# The biaxial strain in the (001) plane at which C (diamond) reaches a given in-plane stress

At which biaxial strain in the (001) plane does the in-plane stress of C (diamond) reach 10.234 GPa, within 2.000 GPa? Calculations with GFN1-xTB in tblite answer this. Only a discrete set of settings can be examined here, namely -2, -1, +1 and +2 %.

The first run, at -2 %, gives -25.705 GPa. It helps here to recall that more stretching needs more tensile stress. The value obtained so far is too low, so the next run uses +1 %, on the side this indicates, and yields 11.612 GPa.

That is within the tolerance, and the search stops here. For completeness, interpolation between the runs gives about +0.89 % for exactly 10.234 GPa.